The task is to find which of 12 films with (11-20) faces has a surface energy of 1.7 J/m², within 0.1 J/m². The surface energy is calculated with PET-MAD-S 1.6 in UPET 0.3.1, one candidate at a time. For each candidate, the mean nearest-neighbour distance is already known from previous calculations, and the table below gathers them.

| candidate | crystal structure | film | mean nearest-neighbour distance (Å) |
|---|---|---|---|
| AlInCu2O4(11-20) | P-3m1 | 6.2 Å | 1.85 |
| HfTiCN(11-20) | R3m | 7.8 Å | 2.09 |
| WMoN(11-20) | R3m | 5.7 Å | 2.01 |
| CsNbF6(11-20) | R-3 | 12.0 Å | 2.05 |
| CdSnTe2(11-20) | R-3m | 8.7 Å | 2.86 |
| Co2NiSi6(11-20) | P-3m1 | 7.5 Å | 2.28 |
| CdPbSeS(11-20) | R3m | 8.3 Å | 2.61 |
| B2SbAs(11-20) | R3m | 5.3 Å | 2.02 |
| InCuSeS(11-20) | R3m | 4.0 Å | 2.34 |
| In4AsP3(11-20) | P3m1 | 6.3 Å | 2.54 |
| Zn2TeS(11-20) | P3m1 | 6.1 Å | 2.36 |
| Al2Ga2C3(11-20) | R-3m | 6.7 Å | 1.96 |

The choice is guided by what earlier results show for films with (11-20) faces: a larger mean nearest-neighbour distance usually comes with a lower surface energy. Starting with InCuSeS(11-20), we find a surface energy of 0.3 J/m². Too low. Following the rule of thumb, we choose Al2Ga2C3(11-20), whose mean nearest-neighbour distance of 1.96 Å is smaller, and find 1.8 J/m². This crystal is therefore the one we were looking for.